Suppose we want the distance to the site's neighbours of CoSi2 (fluorite) to be 2.374 Å, give or take 0.003 Å. What share of Si replaced by Ge is needed? Calculations with PET-OMat-S, using UPET, will tell us. You cannot pick any setting you like, though. A run can be carried out at 0, 6.25, 12.5 and 25 % only.

The first run, at 6.25 %, gives 2.356 Å. Since the result is too low and one point tells us nothing about the direction, we add a run at 12.5 %. This gives 2.374 Å. This lies within the tolerance, so the search is finished after two runs.